Using HSE03 in VASP 6.6.1, we calculate the ionisation energy of 10 single layers one by one until one comes within 0.08 eV of 6.46 eV. All geometries were relaxed with PBEsol beforehand.

The table below lists the band gap for each candidate, as found in earlier calculations.

```
candidate    band gap (eV)
CoPS4                 1.95
Sb2S3                 1.81
ZrTi3Se4S4            0.16
BiSbTeSe2             1.18
PbBi2Te4              1.26
MgNiBr3Cl             3.20
TiCdBr3Cl3            2.63
Zr2Hf4Se7S5           1.20
Sc2Te2Se              1.12
CoCl2                 3.56
```

Earlier results for single layers show that those with a larger band gap mostly have a higher ionisation energy. We use that to pick the next candidate.

The first candidate, TiCdBr3Cl3, gives 7.92 eV. That is too high, so we pick a crystal with a smaller band gap next: Sc2Te2Se, whose band gap is 1.12 eV. It gives 5.57 eV. A straight line through the last two results puts the target at a band gap of about 1.69 eV. Of the candidates left, Sb2S3 comes nearest (1.81 eV), and it gives 6.43 eV. This crystal meets the target of 6.46 eV within the tolerance, and the search ends.